Here's the question. At what pressure does the lattice parameter a of Fe2PdPt (Cmmm) reach 5.393 Å, within 0.003 Å? We answer it with PBEsol calculations in CP2K 2026.2. We can't pick any setting we like. We can run at 0, 2, 4, 6 and 8 GPa, and only there.

First run: 4 GPa. Result: 5.356 Å. The last value was too low. We know pressure usually shortens the lattice parameters. That tells us the side to search. 0 GPa is next, and it gives 5.392 Å. Close enough to 5.393 Å. We can stop.